For AlAs (zinc blende) I look for the share of As replaced by P that brings the bulk modulus to 69.90 GPa within 0.60 GPa. The runs are PET-MAD-S 1.6+D3(BJ) calculations done in UPET 0.3.1. I can only run calculations at the following settings: 0, 25, 50, 75 and 100 %.

The run at 100 % comes first and gives 82.09 GPa.
I began at an extreme setting, and the value came out too high. That leaves the settings on a single side, and of these I take 50 % next. The result is 74.88 GPa.
The linear estimate through the last two points is 15 %. Taking the nearest available setting, 25 %, I obtain 72.43 GPa.
The change was in the right direction but too small, so I take 0 % next and obtain 70.16 GPa.
This is within the tolerance, so I stop here.